The target is a minimum direct gap of 2.57 eV, within 0.08 eV, among 9 crystals that contain tellurium. Each candidate's minimum direct gap is calculated in turn with PBE0@PBE in GPAW 26.7.0. The crystal structures had been relaxed with LDA before these calculations.

Below is the mean atomic mass of each candidate, which is already known.

\begin{tabular}{lrr}
\hline
candidate & structure & mean atomic mass (u) \\
\hline
Al2CdTe4 & I-4 & 96.7 \\
Zn6Te3SeS2 & Cm & 76.5 \\
MgCdTe2 & P3m1 & 98.0 \\
Cd6Te3SeS2 & Cm & 100.0 \\
Ba2CaTeO6 & I4/m & 53.8 \\
ZnCd2Te2Se & Imm2 & 104.1 \\
MgTe & zinc blende & 76.0 \\
ZnCdTeSe & Pmm2 & 96.1 \\
In2CdTe4 & I-4 & 121.8 \\
\hline
\end{tabular}

The choice of candidates rests on earlier results for crystals that contain tellurium: those with a higher mean atomic mass mostly have a smaller minimum direct gap.

First candidate: Cd6Te3SeS2, giving 2.07 eV.

The result is below the target, so I took ZnCdTeSe, with a lower mean atomic mass of 96.1 u. It gives 2.13 eV.

That is too low, so the next candidate has a lower mean atomic mass: Zn6Te3SeS2, at 76.5 u. It gives 2.78 eV.

The search is finished without a match. Going by the results so far and the rule that guided the search, the mean atomic mass of the wanted crystal should lie between 76.5 u and 96.1 u, and none of the untried candidates lies in that range. The closest result was that of Zn6Te3SeS2, at 2.78 eV. This took three runs in total.